**Screening crystals that contain strontium for a chosen mean nearest-neighbour distance**

This search covers 8 crystals that contain strontium. The target is a mean nearest-neighbour distance of 2.097 Å, within 0.010 Å, and each candidate gets its own MACE-MPA-0 run in MACE.

The mean atomic mass of each candidate is already known:

```
candidate       structure  mean atomic mass (u)
SrZr2PbO6           Fm-3m                    57
SrSn2PbO6            I4mm                    63
Sr2ScTaO6            C2/c                    50
Sr2ScTaO6            Pmm2                    50
SrCaPb2Se6          I-42m                   102
Sr3ZrHf2O9         P4/mmm                    57
SrAg4CS             P-6m2                    80
NaSrLaTi4PbO12      P-42m                    42
```

In crystals that contain strontium, a larger mean nearest-neighbour distance mostly goes with a higher mean atomic mass, according to earlier results. This guides the search.

The first candidate is SrZr2PbO6. Its mean nearest-neighbour distance comes out as 2.276 Å.

Since the result is too high, the next candidate has a lower mean atomic mass: NaSrLaTi4PbO12, at 42 u, giving 2.097 Å.

The result meets the target of 2.097 Å, so this is our crystal.